In this part I wanted to find out at which biaxial strain in the (010) plane the density of GaInN2 (Cm) reaches 6.54 g/cm³, within 0.01 g/cm³. To answer this I ran calculations with MACE-MPA-0 in MACE. The settings available to me were -2.25, -1.5, -0.75 and 0 %, and no others.

I began with a run at 0 %, which gave 6.41 g/cm³. Because stretching a crystal usually lowers its density, and my value was too low, I tried -0.75 % next and obtained 6.47 g/cm³.

Using the last two runs for a linear estimate, I expected the target at roughly -1.63 %. At -1.5 %, the closest setting I had, the result was 6.54 g/cm³. Because this result is within the tolerance of the target, I did not need any further runs.

Here are all the runs described above, in the order in which I carried them out.

```json
[
  {"strain (%)": 0, "density (g/cm³)": 6.41},
  {"strain (%)": -0.75, "density (g/cm³)": 6.47},
  {"strain (%)": -1.5, "density (g/cm³)": 6.54}
]
```